At which share of N replaced by P does the band gap of BN (single layer) come to 3.123 eV, within 0.200 eV? I used PBEsol calculations in VASP to find out. My runs can be set up at 0, 16.7, 50, 83.3 and 100 % and nowhere else.

At 0 %, the first run gives 4.633 eV. At the extreme setting used first, the result was too high. I therefore turned to the remaining side and ran 50 %, which gives 1.609 eV. Drawing a straight line through the last two points puts the target at about 25 %. At 16.7 %, the closest available setting, the result is 3.213 eV. I accepted this value, since it lies within the tolerance, and made no further runs.